The task is to find, among 12 crystals that contain zirconium, one with an elastic constant C11 of 236.99 GPa (within 10.00 GPa). Candidates are calculated one by one using PBEsol in the unnamed code.

For reference, the table below gives the volume per atom of the candidates, taken from earlier calculations.

| candidate | volume per atom (Å³) |
|---|---|
| ZrCoGe2 (P4/nmm) | 15.6 |
| ZrCuN2 (P3m1) | 11.7 |
| ZrTiC2 (I4_1/amd) | 11.4 |
| ZrCdN2 (P3m1) | 13.6 |
| ZrTiPb2O6 (P4mm) | 13.4 |
| ZrHfC2 (P4/mmm) | 12.5 |
| ZrPtRuSi2 (I-4m2) | 15.4 |
| ZrTi2NbN4 (R3m) | 10.2 |
| ZrTaGe2 (R-3m) | 18.6 |
| ZrTiCo2As2 (P-4m2) | 15.1 |
| ZrHfCN (P3m1) | 12.1 |
| ZrHfGe2O8 (I-4m2) | 11.7 |

For crystals that contain zirconium, the volume per atom and the elastic constant C11 have mostly moved in opposite directions in earlier results. So we pick candidates with that in mind.

For ZrCuN2, the first candidate, the calculation gives 334.58 GPa.

That is above the target. A crystal with a larger volume per atom should help, so ZrCdN2 (13.6 Å³) is next, giving 315.80 GPa.

The last result sits above the target. Next comes ZrPtRuSi2, with its larger volume per atom of 15.4 Å³, and it gives 333.26 GPa.

Against the rule of thumb, ZrPtRuSi2 ends up further from the target. The volume per atom is not the only thing that matters here. Since the result is too high, we turn to ZrTaGe2, which has a larger volume per atom (18.6 Å³). It gives 222.13 GPa.

That is too low, so next is a crystal with a smaller volume per atom. This is ZrCoGe2, at 15.6 Å³, and it gives 239.92 GPa.

That matches 236.99 GPa within the tolerance, so this is our crystal.